To find which of 13 crystals of three elements reaches a minimum direct gap of 2.98 eV (within 0.06 eV), I calculated candidates one after the other using PBEsol in ABINIT. All structures had been relaxed beforehand with PBE+D3(BJ).

The mean atomic mass was already known for every candidate, as listed below.

| candidate | structure | mean atomic mass (u) |
|---|---|---|
| W2SeS3 | P3m1 | 90.5 |
| AlBN2 | P-6m2 | 16.5 |
| Ga3InS4 | P3m1 | 56.5 |
| Al2SeS | P-6m2 | 41.2 |
| W3MoS8 | P-6m2 | 75.3 |
| TaIrS4 | Pmn2_1 | 83.6 |
| WMoTe4 | Cm | 131.7 |
| Mo4Se7S | P3m1 | 80.7 |
| AlB2N3 | P6_3/mmc | 15.1 |
| WMoS4 | P-6m2 | 68.0 |
| SnSeS | Cc | 76.6 |
| KNbCl6 | F-43m | 43.1 |
| SnSeS | P3m1 | 76.6 |

For crystals of three elements, previous results suggest that the mean atomic mass and the minimum direct gap mostly move in opposite directions. Candidates with a higher mean atomic mass should therefore have a smaller minimum direct gap, and I chose on that basis.

The first candidate was WMoS4, and its minimum direct gap came out as 1.55 eV. With the result too low, AlBN2 came next because of its lower mean atomic mass (16.5 u). It gave 3.02 eV. That puts it within the tolerance, so I stopped the search with this crystal.